### Screening crystals of space group I4/mmm by bulk modulus

Which of 14 crystals of space group I4/mmm has a bulk modulus of 82.70 GPa, within 8.00 GPa? I calculate the bulk modulus with PET-MAD-S 1.6 in UPET, one candidate at a time. I list below the volume per atom of each candidate, as known from earlier calculations.

| candidate | volume per atom (Å³) |
|---|---|
| YNi2Si2 | 14.78 |
| Rh2IrSn | 15.12 |
| K2Na3I5 | 37.76 |
| GaPb4 | 29.01 |
| Ti2Al12WMo | 15.10 |
| Ti2Ta3C5 | 10.77 |
| SnPb4Te5 | 34.62 |
| Pb4CI4 | 31.97 |
| Pt4Ru | 14.94 |
| Sc2GaN3 | 10.78 |
| ZnPb2TeSe2 | 27.70 |
| Al | 15.93 |
| Zr3Nb2C5 | 12.26 |
| Pb3Te2S | 32.41 |

In earlier results for crystals of space group I4/mmm, the bulk modulus mostly falls as the volume per atom rises, so a larger volume per atom points to a lower bulk modulus. I picked candidates on that basis.

The first candidate is YNi2Si2, with a bulk modulus of 133.27 GPa.

Too high, so next comes Al with a larger volume per atom of 15.93 Å³, giving 84.01 GPa.

It matches the target of 82.70 GPa, so the search ends with this crystal.